The aim is a bulk modulus of 305.89 GPa (tolerance 7.00 GPa) for Nb (bcc), to be reached by varying the share of Nb replaced by W. Calculations use PBE in VASP. Calculations are available only at 0, 25, 50, 75 and 100 %.

Starting from 0 %, the calculation gives 172.37 GPa. The opening run at the edge of the range produced a value that is too low. With one side excluded, the search continues at 50 %, which yields 236.44 GPa.

The last step went in the right direction but not far enough, so 75 % is next. It gives 270.97 GPa. The result moved toward the target without reaching it. A run further on, at 100 %, returns 304.70 GPa. This lies within the tolerance, and the search ends after four runs.